The task is to find the share of In replaced by Al at which the lattice parameter a of GaInSb2 (Cm) reaches 14.512 Å, within 0.020 Å. We answer it with MACE-MPA-0 calculations in MACE. Here the available settings are 0, 25, 50, 75 and 100 %, and results exist for no others.

At 75 %, the first run gives a value of 14.405 Å. That lies below the target. To learn which way to move, we add a run at 25 %, which gives 14.649 Å. A straight line through the last two runs reaches the target at about 53 %. The nearest available setting is 50 %, which gives 14.524 Å. Since this lies within the tolerance of the target value, we stop here, having made three runs in total.